We searched 11 crystals of space group P2/m for a formation energy of -1.3664 eV/atom (tolerance 0.1000 eV/atom), calculating one candidate after another with PBEsol in GPAW.

Previous calculations provide the mean nearest-neighbour distance for every candidate, listed below.

| candidate | mean nearest-neighbour distance (Å) |
|---|---|
| BaSrNb4O12 | 2.0486 |
| NiCuSe2S2 | 2.2885 |
| Pb6SeS5 | 2.9506 |
| BaCaMg4Sb4 | 2.9435 |
| Mg4TiSnO8 | 2.0093 |
| AuBiS4 | 2.3641 |
| Cu3AuSb4 | 2.6387 |
| Zr3GeO8 | 2.0036 |
| NaMgHBr2 | 2.4680 |
| TiNb7N8 | 2.1531 |
| FeNiPd2 | 2.6081 |

For crystals of space group P2/m, earlier results show that a larger mean nearest-neighbour distance mostly goes with a higher formation energy. The choice of candidate follows this. We began with BaSrNb4O12, which gives -2.9256 eV/atom. Since the value falls short, we chose FeNiPd2, with a larger mean nearest-neighbour distance of 2.6081 Å, and obtained 0.0116 eV/atom. A linear estimate from the last two points suggests a mean nearest-neighbour distance near 2.3456 Å. The closest remaining candidate is AuBiS4, at 2.3641 Å, giving -0.1023 eV/atom. Above the target, hence a smaller mean nearest-neighbour distance: TiNb7N8, with 2.1531 Å, gives -1.2972 eV/atom. This crystal matches the target of -1.3664 eV/atom, and the search stops.